This search covers 13 crystals of four elements. The aim is a Young's modulus of 49.11 GPa, within 10.00 GPa, calculated with MACE-MPA-0 in MACE, one crystal after another.

The volumes per atom of the candidates come from earlier calculations and are listed below.

```
candidate    structure  volume per atom (Å³)
BaTiAl2O6       P2_1/m                 14.12
Ge2Sn4Se3S3       P2/m                 24.72
ScAlIn2N4         Pmmm                 11.57
ErScP2O8         I-4m2                 11.50
Al2FeRuO6           R3                  9.82
Al3InSb2P2          Pm                 25.96
HfPtSe2S2         Imm2                 22.94
MgZnSi2O6         C2/c                 11.46
HfNbCN          P4/mmm                 11.52
AlGaIn2Sb4       P-42m                 32.84
AlFe2BiO6           R3                 11.49
KScSn2O6          Amm2                 13.85
Ti2Co3PtIr2       C2/m                 13.50
```

Earlier results for crystals of four elements show that those with a larger volume per atom mostly have a lower Young's modulus. This guides the choice of candidates. We begin the search at KScSn2O6, which yields 154.94 GPa. That is too high, so we move to a crystal with a larger volume per atom: HfPtSe2S2, at 22.94 Å³. It gives 40.63 GPa. That matches 49.11 GPa, and the search ends with this crystal after two runs.